The task is to find the biaxial strain in the (100) plane that brings the effective hole mass of W2Mo2Se7S (Cm) to 0.64 mₑ, within 0.01 mₑ, using GFN1-xTB in tblite 0.8.0. Here the choice is fixed in advance: a run is possible at -1.5, -0.75, 0, +0.75 and +1.5 % and at no other setting.

We start at 0 % and get 0.67 mₑ.

Since the value is above the target and one run doesn't show the direction, we add a second run at +0.75 %, which gives 0.64 mₑ. Close enough to 0.64 mₑ, and the search ends after two runs.